# Identifying a crystal with a prescribed change in volume per atom among lead-doped crystals that contain selenium

The goal was to identify which of 8 lead-doped crystals that contain selenium has a change in volume per atom of 2.295 % to within 0.100 %. For this purpose, the change in volume per atom was calculated with rev-vdW-DF2 in VASP, one candidate after another.

Earlier calculations provide the distance to the site's neighbours for each candidate, and these values are collected in the following table.

```
candidate	crystal structure	defect	mean distance to neighbours (Å)
GeBiSbSe4	R3m	Pb-doped, cell of 28 atoms	3.007
ScAlSe3	P3m1	Pb-doped, cell of 35 atoms	2.875
Sb4Te3Se3	P-1	Pb-doped, cell of 30 atoms	3.135
InGe2SbSe5	P3m1	Pb-doped, cell of 36 atoms	2.995
GeBi4Se7	P-3m1	Pb-doped, cell of 36 atoms	3.041
In2TeSe	P6_3mc	Pb-doped, cell of 32 atoms	2.993
BiSe	P-3m1	Pb-doped, cell of 36 atoms	3.129
Sb2Te2Se	R3m	Pb-doped, cell of 35 atoms	3.137
```

For lead-doped crystals that contain selenium, a larger distance to the site's neighbours has mostly been found alongside a smaller change in volume per atom in earlier results, which informed the order in which candidates were examined.

The first candidate, Pb-doped GeBiSbSe4, gives a change in volume per atom of −0.824 %. As the value lies below the target, the search continued with Pb-doped ScAlSe3, which has a smaller distance to the site's neighbours of 2.875 Å and gives 3.635 %. The value exceeds the target, and we therefore selected Pb-doped In2TeSe, whose distance to the site's neighbours of 2.993 Å is larger. Its calculation gives 0.512 %. Taken together with the rule that guided the search, the results so far place the desired crystal at a distance to the site's neighbours between 2.875 Å and 2.993 Å. None of the candidates that remain untried falls within this interval, so the search ends here without a match. The closest value obtained was that of Pb-doped ScAlSe3, at 3.635 %.